# Finding the biaxial strain in the (001) plane at which MgSn5O6 (P4mm) reaches a target volume per atom

Using VASP 6.6.1 with r2SCAN+D3(BJ), we search for the biaxial strain in the (001) plane that gives MgSn5O6 (P4mm) a volume per atom of 17.708 Å³, accepting any result within 0.020 Å³ of this value. Within the present set of calculations, the setting can take only the values 0, +0.75, +1.5 and +2.25 %, and values in between are not accessible.

Starting at 0 %, we obtain 17.311 Å³.

As the current result is too low and stretching a crystal usually gives it more volume, the search continues on the side this indicates, with +1.5 %. That run gives 17.575 Å³.

A linear estimate based on the two latest runs puts the target near +2.26 %. Running at +2.25 %, the nearest available setting, we obtain 17.698 Å³.

With this value inside the tolerance, the search is complete after three runs.